At what biaxial strain in the (001) plane would the density of states near the Fermi level of TiMo (Cmmm) reach 1.264 states/eV per atom, within 0.005 states/eV per atom? Calculations with PBEsol in FLEUR MaX-R8.1 were used to find out. The atomic positions and cells came from an earlier relaxation with PBE. Only a fixed set of settings was available for the simulations: -1, -0.5, 0, +0.5 and +1 %.

The search began at 0 %, which gave 1.208 states/eV per atom. Too low, and with only one point the direction was unknown. A second run at -1 % gave 1.262 states/eV per atom. The value was within the tolerance of the target, which ended the search after two runs.